Runs with MACE-MPA-0 in MACE were made to find the pressure at which MgZn2O3 (Imm2) had a density of 5.024 g/cm³, within 0.030 g/cm³. Only the settings 0, 5, 10, 15 and 20 GPa were available for the runs.

The search began at 20 GPa, which gave 5.159 g/cm³.

At this point the result was too high. It is known that pressure raises the density. The search therefore moved to 15 GPa, which gave 5.031 g/cm³.

This was within the tolerance of the target, and the search ended after two runs.